The question is at which pressure the change in volume per atom of K2Te (antifluorite) reaches -14.509 %, within 0.600 %. I answered it with PET-OMAD-S calculations in UPET 0.3.1. Any run would have to use one of 1, 2, 3 and 4 GPa.

Starting at 2 GPa, I got -10.838 %.
The value is above the target. With a single run the direction is unclear, so I tried 4 GPa. That gives -17.467 %.
A straight line through the last two runs reaches the target at about 3.1 GPa. The nearest available setting is 3 GPa, which gives -14.384 %.
That result meets the target within the tolerance. No further runs are needed.